Which of 11 crystals that contain aluminium has a maximum zone-centre phonon frequency without LO shift of 904.90 cm⁻¹, within 10.00 cm⁻¹? To answer this, the maximum zone-centre phonon frequency without LO shift is calculated candidate by candidate at the PET-OMat-S level using UPET.

The candidates are listed below together with their mean nearest-neighbour distance, as obtained in earlier calculations.

```
candidate    structure  mean nearest-neighbour distance (Å)
Nb6AlPt           Pm-3                                2.675
SrAlGaS4        P4/nbm                                2.404
ZnAlSbSe           R3m                                2.538
Al2TeN            R-3m                                2.399
Al4GaBN6            Cm                                1.796
La3AlB           Pm-3m                                2.862
AlAgTe2          P-4m2                                2.709
SmTi2AlN        P4/mmm                                2.348
Zn2AlAuTe4       I-42m                                2.677
Al2Ga4As3P3         Cm                                2.411
Ti2AlNi2Sb         R3m                                2.463
```

Earlier results for crystals that contain aluminium indicate that those with a larger mean nearest-neighbour distance mostly have a lower maximum zone-centre phonon frequency without LO shift, and this trend guides the choice of candidates. SmTi2AlN is calculated first and gives 543.53 cm⁻¹. Since the result lies below the target, the next candidate should have a smaller mean nearest-neighbour distance. The choice is Al4GaBN6 (1.796 Å), giving 899.45 cm⁻¹. This crystal therefore meets the criterion of 904.90 cm⁻¹, and the search concludes after two runs.